# Exercise: screening sheets that contain selenium by ionisation energy

The task is to find, among 14 sheets that contain selenium, one whose ionisation energy is 5.1 eV to within 0.1 eV. Each candidate is calculated in turn with PBE+D3(BJ) in Quantum ESPRESSO 7.5. Earlier calculations give the mean nearest-neighbour distance of each candidate, listed in the table below.

```
candidate                     form  mean nearest-neighbour distance (Å)
Sb2TeSeS                  2 layers                               2.8255
In4Te2SeS             single layer                               2.6678
Bi2Te2Se      parallel, Te over Bi                               3.0491
In2SeS                single layer                               2.5971
Bi2Se3                    2 layers                               2.9025
GaInSeS               single layer                               2.5109
Bi4TeSe5                  2 layers                               2.9165
Bi2Se2S        parallel, Se over S                               2.8741
Sb2SeSI2              single layer                               2.7533
Sb2TeSe2              single layer                               2.8737
Bi2TeSe2   turned 180°, Se over Te                               2.9424
GeSnSe4                   2 layers                               2.6107
Sb2Te2Se              single layer                               2.9485
Al2SeS                single layer                               2.3850
```

Earlier calculations on sheets that contain selenium show that the ionisation energy mostly decreases as the mean nearest-neighbour distance increases. This rule, which we apply only to sheets that contain selenium, guides the choice.

Starting with Bi4TeSe5, we find an ionisation energy of 5.5 eV.

We are above the target, so we move to Bi2Te2Se, with a larger mean nearest-neighbour distance of 3.0491 Å. Its result is 5.1 eV.

That matches the target of 5.1 eV, and the search is complete.